MoN (P6_3/mmc): mean nearest-neighbour distance controlled by thickness of a film with (10-10) faces

At which thickness of a film with (10-10) faces does MoN (P6_3/mmc) attain a mean nearest-neighbour distance of 2.112 Å, to within 0.003 Å? This was determined from r2SCAN+D3(BJ)-ATM calculations performed with the unnamed code. Calculations are available only at the following settings: 4.9, 7.4, 9.8 and 12.3 Å.

At 9.8 Å, the calculation gives 2.119 Å. The result is too high. Because one run does not reveal the trend, a further calculation at 12.3 Å was carried out, giving 2.123 Å. The previous change moved the value away from the target. A run on the opposite side, at 4.9 Å, yields 2.073 Å. Since the target falls between the values obtained at 4.9 Å and 9.8 Å, we chose 7.4 Å, which lies between them. This yields 2.111 Å. This agrees with the target of 2.112 Å within the tolerance, and the search ends after four runs.